The question here is which biaxial strain in the (100) plane brings the band gap of Na2CO3 (C2/m) to 4.39 eV, with a tolerance of 0.01 eV. The runs were done with r2SCAN in VASP. We took the structures as relaxed with PBE and did not relax them again. We can run the calculations at 0, +1.2, +2.4 and +3.6 %, and at no other settings.

The search begins with a run at +1.2 %, which gives 4.46 eV. We are above the target and cannot yet tell which way to move, so we run at 0 %. The result is 4.53 eV. From the last two runs, a linear estimate places the target at about +2.4 %. At +2.4 %, the nearest available setting, we obtain 4.38 eV. This result is close enough to 4.39 eV, so we stop here.

The runs described above are listed here in the sequence in which they were done.

| strain (%) | band gap (eV) |
|---|---|
| 1.2 | 4.46 |
| 0 | 4.53 |
| 2.4 | 4.38 |